Problem: find the biaxial strain in the (0001) plane for which the calculated mean nearest-neighbour distance of VAlO3 (R-3) lies within 0.002 Å of 1.879 Å. Method: MACE-MPA-0, in MACE. Only the following settings are available for runs: -4.5, -3, -1.5 and 0 %.

We begin at -1.5 % and obtain 1.891 Å.

Our current result is too high. We know that stretching a crystal usually moves its atoms apart, and this tells us to move to -3 %. There the value is 1.879 Å. Since this is within the tolerance, the search is finished after two runs.